The aim here is to find the biaxial strain in the (0001) plane that gives TaV2MoCN3 (P3m1) a strain normal to the plane of 1.5 %, within 0.2 %. I ran the calculations with MACE-MPA-0 in MACE. The available settings are -2.4, -1.2, +1.2 and +2.4 %. No runs are possible between or beyond these values.

I started at -1.2 %, which gave 0.8 %. The current value is too low. A crystal that is stretched in a plane usually gets thinner across it, so I chose -2.4 % as the next setting. It gave 1.6 %. Since this lies within the tolerance, no further runs were needed. The search took two runs in total.